This section asks which biaxial strain in the (0001) plane gives La2SO2 (P-3m1) a density of 5.65 g/cm³, within 0.01 g/cm³, and answers it with MACE-MPA-0 calculations in MACE. Calculations can be done at -0.75, 0, +0.75 and +1.5 % and at no other setting.

The first value, obtained at 0 %, is 5.70 g/cm³. It is known that stretching a crystal usually lowers its density. With the current value too high, the search continues at +1.5 %, which yields 5.60 g/cm³. By a linear estimate from the last two runs, the target lies at about +0.75 %. The next run is at +0.75 %, the nearest available setting, and gives 5.65 g/cm³. With this value the target of 5.65 g/cm³ is met, and no further run is needed.